The task in this exercise is to find the share of Al replaced by B that brings the mean nearest-neighbour distance of Al6P5N (P31m) to 2.031 Å, to within 0.050 Å, using PBE as implemented in VASP 6.6.1. Calculations are available only at the following settings: 0, 33.3, 66.7, 83.3 and 100 %.

The first run, at 83.3 %, gives 1.840 Å. So far the value is below the target. A second point at 66.7 % gives 1.874 Å.

Still short of the target, so we continue to 0 %, which gives 2.186 Å. Drawing a straight line through the last two points gives an estimate of about 33 %. We run the nearest setting, 33.3 %, and get 1.945 Å. Between the neighbouring settings 0 % and 33.3 % lies the target, 2.031 Å, but neither result is within the tolerance. The search therefore ends without a match. The closest is 33.3 %, giving 1.945 Å. Interpolating in a straight line gives about 21 %.